# Identification of a crystal with a given transverse speed of sound among crystals of space group Imm2

It was to be determined which of 10 crystals of space group Imm2 has a transverse speed of sound of 2.506 km/s within 0.090 km/s. Candidates were calculated one after the other using SevenNet at the SevenNet-0 level. The volume per atom of each candidate is known from earlier calculations and is listed below.

```
candidate       volume per atom (Å³)
Cd2HgS3                       26.576
YSc2In2N5                     12.818
SrRu2PbO6                     12.613
NaLi2Lu3Rh3Sb3                18.382
Cd2HgSe3                      30.306
Li4Ag4SO3                     16.163
AlGa3InAs5                    24.835
Cd2HgTe3                      36.618
TaNb5N6                       11.069
In3As2P                       28.343
```

For crystals of space group Imm2, it was found earlier that the transverse speed of sound is mostly lower where the volume per atom is larger. This trend is used in selecting candidates.

The search was started with NaLi2Lu3Rh3Sb3. Its transverse speed of sound was found to be 1.396 km/s.

A result below the target was obtained, so TaNb5N6 was selected, having a smaller volume per atom of 11.069 Å³. The calculation gave 4.090 km/s.

A linear estimate from the last two results placed the target at a volume per atom of about 15.369 Å³. The nearest candidate left was Li4Ag4SO3 (16.163 Å³), which gave 1.502 km/s.

Drawing a straight line through the previous two results pointed to a volume per atom of about 14.187 Å³. Among those left, YSc2In2N5 (12.818 Å³) was closest. Its result was 3.711 km/s.

The search was ended without a match. From the results obtained so far and the rule by which the search was guided, the volume per atom of the wanted crystal is expected to lie between 12.818 Å³ and 16.163 Å³, but none of the untried candidates falls in that interval. The closest result was obtained for Li4Ag4SO3, with 1.502 km/s.